Finding the right biaxial strain in the (100) plane for a chosen strain normal to the plane in Ti4NiP (P4/mcc)

The aim is to find the biaxial strain in the (100) plane that gives Ti4NiP (P4/mcc) a strain normal to the plane of 1.573 %, within 0.200 %. This is worked out with a series of calculations using PET-OMat-S in UPET. The possible settings are -1.5, -0.75, +0.75 and +1.5 %. Runs at other values are not an option.

A first calculation at +0.75 % yields -0.763 %. Physics gives a clear hint here, since a crystal that is stretched in a plane usually gets thinner across it. As the value so far is too low, the next step is -0.75 %, which yields 0.799 %. The last two runs, joined by a straight line, reach the target at roughly -1.49 %. So the next run is at -1.5 %, the nearest setting available, giving 1.591 %. This is close enough to the target of 1.573 %, and the search stops.